# Determination of the biaxial strain in the (010) plane that sets the volume per atom of LaZn2 (Imma)

The task is to find the biaxial strain in the (010) plane at which the volume per atom of LaZn2 (Imma) reaches 20.97 Å³, within 0.04 Å³. This is determined by calculations with PBEsol in VASP. Settings other than -1.5, -0.75, 0, +0.75 and +1.5 % cannot be run.

Run 1 at 0 % gives 21.14 Å³.

So far the value is too high. It is known that stretching a crystal usually gives it more volume. The next setting is therefore -0.75 %, which gives 20.96 Å³.

This meets the target of 20.97 Å³ within the tolerance, and the search stops here.